## Finding the strain along [100] under uniaxial stress at which Zr2SiGeO8 (I-4) reaches a target transverse strain

Calculations with rigid-ion Morse in LAMMPS are used to determine the strain along [100] under uniaxial stress at which the transverse strain of Zr2SiGeO8 (I-4) equals −0.467 %, within a tolerance of 0.050 %. Only the settings -1.6, -0.8, +0.8 and +1.6 % can be used in the calculations.

We begin at +0.8 % and obtain −0.238 %.

Because the current value is too high and a crystal that is stretched in one direction usually shrinks across it, the setting is moved accordingly. The run at +1.6 % gives −0.463 %.

Since this is within the tolerance, the search is complete.